**Search among crystals of space group Fm-3m for a wanted minimum optical phonon frequency**

This search went through 14 crystals of space group Fm-3m to find one with a minimum optical phonon frequency of 144 cm⁻¹, within 7 cm⁻¹, with the minimum optical phonon frequency obtained for each candidate in turn from r2SCAN calculations in GPAW.

The following table lists the mean atomic mass, already known for each candidate.

| candidate | mean atomic mass (u) |
|---|---|
| Na3Hg | 67 |
| Na3As | 36 |
| Ca2FeH6 | 16 |
| Sr2FeH6 | 26 |
| YCd3 | 107 |
| Cs2TeI6 | 128 |
| Li3Ge | 23 |
| Cs2PdBr6 | 95 |
| ZrZn3 | 72 |
| Na3Bi | 69 |
| Mg2FeH6 | 12 |
| Li3Hg | 55 |
| Li3Sb | 36 |
| Rb2SnCl6 | 56 |

Previous results for crystals of space group Fm-3m pointed to a lower minimum optical phonon frequency in those with a higher mean atomic mass, and this served as the guide for the search.

1. First, Li3Ge was calculated, giving a minimum optical phonon frequency of 218 cm⁻¹.
2. The result was above the target, and we moved to a higher mean atomic mass with Na3Hg (67 u), which gave 63 cm⁻¹.
3. That was too low, so a crystal with a lower mean atomic mass came next: Sr2FeH6, whose mean atomic mass was 26 u. It gave 143 cm⁻¹.

This was the crystal we had been looking for, and the search ended there.